### Determination of the biaxial strain in the (001) plane at which W4Se3S5 (Pm) attains a target mean nearest-neighbour distance

It was to be determined at which biaxial strain in the (001) plane the mean nearest-neighbour distance of W4Se3S5 (Pm) comes to 2.4506 Å within 0.0010 Å. Calculations were performed with GPAW at the r2SCAN+D3(BJ) level. For this search, computations are limited to the settings 0, +1, +2 and +3 %.

The starting point was +3 %, for which 2.4536 Å was found. So far the result is too high. It is known that stretching a crystal usually moves its atoms apart. Accordingly, +2 % is chosen as the next setting, and 2.4464 Å is obtained. The target of 2.4506 Å is bracketed by the results for +2 % and +3 %, two neighbouring settings, yet it is not met within the tolerance by either. Of the two, +3 % comes closest, with 2.4536 Å. If a straight line is drawn between the results, the target is reached at about +2.6 %.